Pressure as a control on the lattice parameter a of PHF2 (P2_12_12_1)

We ask at which pressure the lattice parameter a of PHF2 (P2_12_12_1) reaches 3.91 Å, within 0.02 Å, and answer with r2SCAN+D3(BJ) calculations in VASP. We treat the settings as a discrete list: 0, 1.5, 3 and 6 GPa. A run at any value outside this list is not possible.

We start with 0 GPa and obtain 4.27 Å.

The last value is too high, and pressure usually shortens the lattice parameters. So we step to 3 GPa, where the calculation returns 4.04 Å.

The last two runs, joined by a straight line, put the target at about 4.7 GPa. We take 6 GPa as the nearest setting and find 3.91 Å.

This is within the tolerance, so the search stops here.